This search looks for the thickness of a film with (110) faces that gives SnSeS (Imma) a band gap of 0.335 eV, within 0.020 eV. All runs use LDA in PySCF. Structures come from an earlier relaxation with PBE. Calculations can be done for 5.4, 8.1, 10.8 and 13.5 Å and for no other settings.

The first run is at 5.4 Å. It gives 0.669 eV.

Run one was at an extreme setting. The value was above the target. Only one direction is left to search. 10.8 Å was tried next. Result: 0.420 eV.

Right direction, too short a step. Next: 13.5 Å. Result: 0.337 eV.

This lies within the tolerance. The search ends.